This section looks for a crystal among 12 crystals that contain tungsten whose minimum direct gap is 3.554 eV, give or take 0.030 eV. Candidates are calculated one by one with optB86b-vdW in VASP. We used crystal structures relaxed earlier with PBE+D3(BJ).

Each candidate's mean atomic mass is known in advance, as the following table shows.

```json
[
  {"candidate": "WMo2Se3S3", "structure": "Cm", "mean atomic mass (u)": 78.76},
  {"candidate": "WMoSe4", "structure": "P-6m2", "mean atomic mass (u)": 99.28},
  {"candidate": "W4Te3Se5", "structure": "P3m1", "mean atomic mass (u)": 126.08},
  {"candidate": "WMoSe2S2", "structure": "P3m1", "mean atomic mass (u)": 83.64},
  {"candidate": "ZnWO4", "structure": "C2/c", "mean atomic mass (u)": 52.20},
  {"candidate": "W2TeSe3", "structure": "P2_1/m", "mean atomic mass (u)": 122.03},
  {"candidate": "WMoSe4", "structure": "P-3m1", "mean atomic mass (u)": 99.28},
  {"candidate": "WSeS", "structure": "Cm", "mean atomic mass (u)": 98.29},
  {"candidate": "WMoSe3S", "structure": "P3m1", "mean atomic mass (u)": 91.46},
  {"candidate": "W4Se5S3", "structure": "P3m1", "mean atomic mass (u)": 102.20},
  {"candidate": "W2SeS3", "structure": "P3m1", "mean atomic mass (u)": 90.47},
  {"candidate": "WMoSe4", "structure": "Pmma", "mean atomic mass (u)": 99.28}
]
```

Earlier work on crystals that contain tungsten suggests a helpful rule for them: where the mean atomic mass is higher, the minimum direct gap is mostly smaller. This guides the choice.

Our first calculation, for WMoSe4 (P-6m2), yields 1.335 eV. That is too low, so we turn to a crystal with a lower mean atomic mass: ZnWO4, whose mean atomic mass is 52.20 u. It gives 3.566 eV. That settles it: this is the crystal the search set out to find.